Searching crystals that contain niobium for a crystal with the wanted maximum zone-centre phonon frequency without LO shift

I search 9 crystals that contain niobium for a maximum zone-centre phonon frequency without LO shift of 782.73 cm⁻¹, within 20.00 cm⁻¹. Each candidate gets its own PET-OMat-S calculation in UPET.

For each candidate, the mean atomic mass is already known. The table gives it.

<table>
<tr><th>candidate</th><th>mean atomic mass (u)</th></tr>
<tr><td>NbSi3C4 (Cmmm)</td><td>28</td></tr>
<tr><td>NbSiCN (R3m)</td><td>37</td></tr>
<tr><td>Ta2NbRu3 (P4/mmm)</td><td>126</td></tr>
<tr><td>NbRh3 (Cu3Au type)</td><td>100</td></tr>
<tr><td>NbAlAgRu (I-4m2)</td><td>82</td></tr>
<tr><td>Nb3Co6PtW3 (Cm)</td><td>106</td></tr>
<tr><td>Ta2NbAl9 (C2/m)</td><td>58</td></tr>
<tr><td>Ti3NbSi4 (Pmm2)</td><td>44</td></tr>
<tr><td>TiNbAl2Ru4 (P4/mmm)</td><td>75</td></tr>
</table>

I let earlier results for crystals that contain niobium guide the choice. In those, the maximum zone-centre phonon frequency without LO shift is mostly lower where the mean atomic mass is higher.

For NbAlAgRu, the first candidate, the maximum zone-centre phonon frequency without LO shift comes out at 278.04 cm⁻¹. Since the result lies below the target, I pick NbSi3C4, whose mean atomic mass is lower at 28 u. It gives 778.75 cm⁻¹. This meets the target 782.73 cm⁻¹ within the tolerance, and the search ends with this crystal.